We search for the biaxial strain in the (0001) plane that gives Ga5As4P (R3m) an in-plane stress of −1.1 GPa within 0.2 GPa. The in-plane stress is calculated with PBE in VASP 6.6.1. Only the settings -1, -0.5, +0.5 and +1 % are available for calculation.

Run 1 is at −0.5 % and gives −0.8 GPa. The search has so far given a value that is too high. We used the fact that more stretching needs more tensile stress to choose the next setting. That setting is −1 %. The result is −1.6 GPa. The search stops at the neighbouring settings −1 % and −0.5 %. The target of −1.1 GPa lies between the two results. Neither of them is within the tolerance. We report −0.5 % as the closest, with −0.8 GPa. A straight-line estimate between the two gives about −0.69 %.